To find which of 9 crystals that contain bromine reaches an effective hole mass of 1.597 mₑ within 0.070 mₑ, the candidates are calculated one after another with Quantum ESPRESSO 7.5 at the r2SCAN level. Structural relaxation preceded the calculations and was performed with PBEsol.

As a starting point, the band gap of every candidate is available from earlier calculations, and these values are given in the following table.

```
candidate   structure  band gap (eV)
NaAgBr2        P4/mmm          1.498
CsRbSI3Br3        R3m          1.005
Rb2SI3Br3         R3m          0.924
Na4IBr3O12         R3          4.587
Na2IBrO6         P2_1          4.323
Na6BrClO2       Fm-3m          2.591
KAg3Br4         Pm-3m          1.308
Sr2H2BrCl        P4mm          4.376
Na3BrO          Pm-3m          2.521
```

Since earlier results for crystals that contain bromine show that those with a larger band gap mostly have a larger effective hole mass, the band gap of each candidate offered a guide to where its effective hole mass would lie.

The first candidate is Na6BrClO2, whose effective hole mass comes out as 1.781 mₑ. Too high a result leads next to Na3BrO, whose band gap of 2.521 eV is smaller, and the calculation gives 1.632 mₑ. After two runs, Na3BrO is found to meet the target, with 1.632 mₑ.